Biaxial strain in the (001) plane as a handle on the volume per atom of AlGaPN (Pmm2)

The goal is a volume per atom of 14.94 Å³, within 0.03 Å³, for AlGaPN (Pmm2). The setting to adjust is the biaxial strain in the (001) plane, and each run uses PBEsol in Quantum ESPRESSO. Runs can only be set up at the following settings: -2, -1, 0, +1 and +2 %.

Starting at 0 %, the result is 15.07 Å³. So far the result is too high, and it is known that stretching a crystal usually gives it more volume. The search therefore continues with -1 % and obtains 14.93 Å³. With this, the result is within the tolerance and we stop after two runs. Between the runs, an interpolation puts the exact value of 14.94 Å³ at about -0.93 %.